Selecting the pressure for a given band gap in AlGaIn2S6 (P-6m2)

The question considered here is which pressure brings the band gap of AlGaIn2S6 (P-6m2) to 1.38 eV, to within 0.01 eV. It is answered by calculations in GPAW 26.7.0 with GLLB-SC. The calculations were performed on crystal structures that had first been relaxed with PBEsol. Runs were possible at 0, 0.5, 1 and 2 GPa only, and the discussion below is confined to these settings.

A first run is made at 0 GPa, yielding 1.33 eV.

The value obtained at the extreme setting used first is too low. This leaves only the settings on one side to be examined, beginning with 0.5 GPa, for which the calculation gives 1.38 eV. The result agrees with the target of 1.38 eV to within the tolerance, so no further runs are required.